Finding a chosen band gap among crystals of space group P-4m2

Here we look for a crystal among 12 crystals of space group P-4m2 with a band gap of 2.851 eV, within 0.100 eV, calculating the band gap with LDA in Elk candidate by candidate. The crystal structures were relaxed with PBEsol before these calculations. For every candidate, the mean atomic mass is known in advance. Here it is:

\begin{tabular}{lr}
\hline
candidate & mean atomic mass (u) \\
\hline
HfSiC2 & 57.65 \\
GaInP2 & 61.62 \\
BeSnS2 & 47.96 \\
YNbO4 & 40.97 \\
GaBSb2 & 81.01 \\
GaAlN2 & 31.18 \\
AlBAs2 & 46.91 \\
ZnBeS2 & 34.63 \\
Al2BiSb & 96.18 \\
ScAlAs2 & 55.45 \\
NaHfCuN2 & 58.61 \\
SiSnC2 & 42.70 \\
\hline
\end{tabular}

The choice here is guided by earlier results for crystals of space group P-4m2, where a higher mean atomic mass has mostly come with a smaller band gap.

1. The search starts with AlBAs2, which gives 0.601 eV.
2. The value falls short, so the search turns to GaAlN2, whose mean atomic mass is lower at 31.18 u. Its result is 2.863 eV.

This crystal is within the tolerance, and the search is complete.